The aim was a mean nearest-neighbour distance of 2.075 Å for Zn2In2CdO6 (R3m), within 0.001 Å, by varying the biaxial strain in the (11-20) plane. Calculations used SevenNet-l3i5 in SevenNet. Only -1.6, -0.8, 0, +0.8 and +1.6 % are available as settings for the runs.

The run at 0 % gives 2.071 Å.

The current result is too low. Because stretching a crystal usually moves its atoms apart, the search moved to +0.8 %, which gave 2.075 Å.

The result is close enough to 2.075 Å, so no further runs were needed.